This section follows a search for the thickness of a film with (100) faces that brings the ionisation energy of WO3 (P4/ncc) to 8.612 eV, with a tolerance of 0.001 eV, based on PBEsol runs in VASP 6.6.1. Runs are available at 5.3, 7.9, 10.5 and 13.2 Å and at no other settings, which means the setting in question can only be one of these.

The search begins at 10.5 Å, where the result is 8.609 eV. Since the value is too low and one run cannot indicate the direction, a second calculation is carried out at 13.2 Å, with a result of 8.612 eV. The result is within the tolerance of the target, which concludes the search.